## Finding the right shear modulus among crystals of space group P4/mbm

We have 8 crystals of space group P4/mbm to choose from. We want one with a shear modulus of 117 GPa, give or take 4 GPa. Each candidate is calculated in turn with PBE in the unnamed plane-wave code.

Here is the formation energy of each candidate, as found in earlier calculations.

```
candidate  formation energy (eV/atom)
SrHfO3                        -3.3171
LiY2Si2                       -0.6712
ScAlO3                        -3.0089
HfPbO3                        -2.4912
MgHfO3                        -2.7975
Rb2ClF                        -2.2283
Ca3Mg2                        -0.0342
LiRh2Si2                      -0.7570
```

Earlier results for crystals of space group P4/mbm show that those with a higher formation energy mostly have a lower shear modulus. We use this to guide the choice.

The first candidate is HfPbO3. Its shear modulus comes out as 84 GPa. That is too low. So next we pick a crystal with a lower formation energy: ScAlO3, at -3.0089 eV/atom. It gives 120 GPa. So the search ends here, after two runs. This is the crystal we wanted.